**Selecting from crystals of space group Pmm2 that contain nitrogen by density**

We now ask which of 17 crystals of space group Pmm2 that contain nitrogen has a density of 11.5 g/cm³, within 0.3 g/cm³, calculating the density for one candidate at a time with PBE in VASP.

As a guide, the following table gives the known mean atomic mass of each candidate.

```
candidate     mean atomic mass (u)
HfCrN2                       64.62
Ti2Mo2CN3                    42.71
YScIn2N4                     52.44
YScAlInN4                    41.46
NbCrN2                       43.23
HfTa3W2N6                    97.76
GaIn3N4                      58.78
Zr2TeN                       81.01
YInB2N4                      35.17
Al2InBN4                     29.45
NbWCN                        75.69
Al2GaBN4                     23.82
In4AsN3                      72.03
AlGaIn2As2N2                 63.03
TiWCN                        64.43
In2AsN                       79.64
TiV2WN4                      48.70
```

Our choice is guided by earlier results for crystals of space group Pmm2 that contain nitrogen, in which a higher mean atomic mass mostly went along with a higher density.

Beginning with TiWCN, we find a density of 10.3 g/cm³.

As the last result is too low, we pick NbWCN, whose mean atomic mass of 75.69 u is higher, and find 11.6 g/cm³.

With this result inside the tolerance, we have found the crystal we were looking for.